# Screening crystals of space group R3 for a target transverse speed of sound

Among 13 crystals of space group R3, we look for a transverse speed of sound of 3.806 km/s, to within 0.040 km/s, running PBEsol in the unnamed plane-wave code for one candidate after another.

For guidance, the known mean atomic mass of each candidate appears in the following table.

```
candidate   mean atomic mass (u)
Mg2HfGeSe6                    77
Lu3YO6                        71
AlGa2InO6                     38
Al3InS6                       39
Ru4Si3C                       63
MgCdGeSnO6                    42
ScIn3O6                       49
Y2ScAlO6                      35
LuAl2GaO6                     39
Ga7As6P                       69
Zr3Si3N8                      34
Mg2TiSnO6                     31
LaScAlGaO6                    38
```

The choice is guided by earlier results for crystals of space group R3: where the mean atomic mass is higher, the transverse speed of sound is mostly lower.

With Lu3YO6 as the starting point, the result is 2.855 km/s. That is too low, so a crystal with a lower mean atomic mass is next: ScIn3O6, whose mean atomic mass is 49 u. It gives 3.206 km/s. Since the result falls short of the target, Zr3Si3N8 follows, with a lower mean atomic mass of 34 u, and yields 3.886 km/s. Drawing a straight line through the last two points suggests a mean atomic mass of roughly 36 u, so Y2ScAlO6 (35 u) is next. It gives 3.939 km/s. Against expectation, Y2ScAlO6 lands further from the target. Clearly mean atomic mass alone does not decide, and the search continues. With the value too high, Al3InS6 is tried next for its higher mean atomic mass of 39 u. Result: 3.593 km/s. Too low. Turning to a lower mean atomic mass, the next candidate is AlGa2InO6 (38 u), which gives 3.809 km/s. This is the crystal that was looked for. It meets 3.806 km/s, and the search needed six runs.